Which of 17 crystals of four elements has a formation energy of -2.4356 eV/atom, within 0.1000 eV/atom? We calculate the formation energy one candidate at a time with PBEsol in VASP. Known values of the mean nearest-neighbour distance, taken from earlier calculations, are given for all candidates in the table.

| candidate | structure | mean nearest-neighbour distance (Å) |
|---|---|---|
| Sr2HfTiO6 | Pmm2 | 2.09 |
| ZrNbSn2O6 | Pmm2 | 2.05 |
| NbWMoSi6 | Fmm2 | 2.61 |
| AlGa2AsP2 | Cm | 2.37 |
| Sr2ScNbO6 | I4/m | 2.11 |
| Hf2TiNbO8 | Pmmm | 2.02 |
| Ti2MnFeO6 | R3 | 1.93 |
| Al2Ga2SbP3 | P3m1 | 2.40 |
| Ti4IrW3Si8 | Pm | 2.48 |
| Al4GaB3P8 | Cm | 2.12 |
| Nb2Sn2Pb4O13 | Imm2 | 2.07 |
| NiPd2SiGe2 | P-4m2 | 2.49 |
| In2CuAgTe4 | I-4 | 2.64 |
| Ca2MgNiO6 | P4/mmm | 2.01 |
| CsRbPb2I6 | Pmn2_1 | 3.29 |
| Al2In5As6N | Imm2 | 2.49 |
| CsPbBr2Cl | P4/mmm | 3.11 |

Earlier results for crystals of four elements show that those with a larger mean nearest-neighbour distance mostly have a higher formation energy. This guides the choice of candidates.

Starting from Ca2MgNiO6, the calculated formation energy is -1.7971 eV/atom. Above target, so we choose a smaller mean nearest-neighbour distance. Ti2MnFeO6 (1.93 Å) gives -2.3714 eV/atom. That matches the target of -2.4356 eV/atom, and the search among crystals stops here.